### Searching crystals of space group R-3 that contain sulfur for a target formation energy

The search covers 9 crystals of space group R-3 that contain sulfur and seeks a formation energy of -0.66 eV/atom, within 0.02 eV/atom, using PBE in VASP for one candidate after another. Earlier calculations give the mean nearest-neighbour distance of each candidate, as the following table lists.

\begin{tabular}{lr}
\hline
candidate & mean nearest-neighbour distance (Å) \\
\hline
Ba2TaAsS6 & 2.6029 \\
ZnCdC2S6 & 1.8978 \\
MoS3O12 & 1.5978 \\
Ba2TaPS6 & 2.5959 \\
Ba2TaBiS6 & 2.6256 \\
Ba2ScTaS6 & 2.6050 \\
AgMo6S8 & 2.4232 \\
LiMo6S8 & 2.4263 \\
Ba2TaSbS6 & 2.6184 \\
\hline
\end{tabular}

In earlier results for crystals of space group R-3 that contain sulfur, the formation energy is mostly lower when the mean nearest-neighbour distance is larger. The candidates are chosen with this in mind.

The first candidate is Ba2TaSbS6. Its formation energy is -1.21 eV/atom.

The result falls short of the target. The search moves to a smaller mean nearest-neighbour distance and takes AgMo6S8 (2.4232 Å), which gives -0.65 eV/atom.

The crystal therefore fits the target, which ends the search.